At which strain along [0001] under uniaxial stress does AuSn (NiAs type) attain a Fermi velocity of 11.967 ×10⁵ m/s, within a tolerance of 0.010 ×10⁵ m/s? Calculations with HSE12 in the unnamed plane-wave code are used to answer this. Runs can be carried out at -1, -0.5, 0, +0.5 and +1 % only.

An initial calculation at 0 % yields 12.057 ×10⁵ m/s. As the value is too high and its dependence on the setting is not yet known, the next run is made at +1 %, with the result 11.926 ×10⁵ m/s.

The straight line through the two latest results crosses the target at about +0.69 %. Accordingly, the next run is made at +0.5 %, the closest available setting. It gives 11.995 ×10⁵ m/s. For the neighbouring settings +0.5 % and +1 %, the calculated values enclose the target of 11.967 ×10⁵ m/s. Neither is within the tolerance, so the search closes without a result. The closest value, 11.995 ×10⁵ m/s, belongs to +0.5 %, and a linear estimate places the target near +0.70 %.